We look for the biaxial strain in the (0001) plane that brings the volume per atom of CsLi3S2 (P-3m1) to 34.2 Å³ (tolerance 0.1 Å³), calculating with PBE in Quantum ESPRESSO. Only a fixed set of settings can be run here: -2, -1, 0, +1 and +2 %.

Run one is at 0 % and yields 33.6 Å³. We are too low at the moment. Since stretching a crystal usually gives it more volume, +2 % is the sensible next step. It comes out at 34.2 Å³. Close enough to the target of 34.2 Å³. The search ends after two runs.